**Selection of a crystal by maximum atomic spin moment from crystals that contain palladium**

The aim was to find which of 13 crystals that contain palladium had a maximum atomic spin moment of 1.806 μB, within 0.100 μB. The maximum atomic spin moment was calculated for one candidate at a time with PBEsol in FLEUR. All structures were taken from prior relaxations with PBE.

The density of states near the Fermi level of each candidate was known from earlier calculations and is listed below.

```
candidate     structure  DOS within 0.2 eV of the Fermi level (states/eV per atom)
MnFePd6          P4/mmm                                                      0.760
Fe2Ni3Pd2Ru        Pmm2                                                      1.116
NiPd             P4/mmm                                                      1.698
CoNi2Pd            Cmmm                                                      1.429
MnCoCuPd           Pmm2                                                      0.820
Co2PdRuGe2        P-6m2                                                      1.303
Mn2ZnPd          P4/mmm                                                      0.626
Co3Pd2             R-3m                                                      1.032
MnNiPdPt           Pmmm                                                      0.943
Co3Pd        Cu3Au type                                                      1.156
CoPd3B2            Fmm2                                                      0.629
Co3Pd             P-6m2                                                      1.045
Mn2PdPt            Pmmm                                                      0.399
```

The choice of candidates followed a trend seen in earlier results for crystals that contain palladium: where the density of states near the Fermi level was higher, the maximum atomic spin moment was mostly smaller.

For NiPd, the first candidate, the result was 0.804 μB.

Too low. A lower density of states near the Fermi level was sought, and Co2PdRuGe2, at 1.303 states/eV per atom, gave 1.109 μB.

The last two results, joined by a straight line, pointed to a density of states near the Fermi level of about 0.400 states/eV per atom. Among the remaining crystals, Mn2PdPt was closest at 0.399 states/eV per atom, giving 3.957 μB.

A straight line through the two latest results set the target near a density of states near the Fermi level of 1.082 states/eV per atom, so Fe2Ni3Pd2Ru, at 1.116 states/eV per atom, was calculated next. It gave 3.060 μB.

Above target, so the search moved to a higher density of states near the Fermi level: Co3Pd (Cu3Au type) (1.156 states/eV per atom) gave 1.831 μB.

The match was found here, after five runs.